I look among 12 crystals of space group Cc for one with a formation energy of -0.712 eV/atom within 0.040 eV/atom, calculating each candidate in turn with PBEsol in VASP 6.6.1.

For each candidate, the volume per atom is available from earlier calculations:

```
candidate   volume per atom (Å³)
Ge2PNO                     16.38
YSbSe3                     25.33
GaInSb2                    31.57
InAgSeS                    25.47
BiSbSe3                    26.91
AlInAsP                    23.98
Cd2PbS3                    27.16
HfSi3Ge2N8                 12.10
GeCO4                      11.05
MgZnSeS                    22.47
TiGeN2O                    15.41
Ga2S3                      21.23
```

Earlier results for crystals of space group Cc show that those with a larger volume per atom mostly have a higher formation energy. I used this to choose among the candidates.

For GeCO4, the first candidate, I get -1.345 eV/atom.

The last result falls short, so I turn to Ga2S3, whose volume per atom of 21.23 Å³ is larger. This gives -0.686 eV/atom.

With this result, the search is complete. This is the crystal I was after.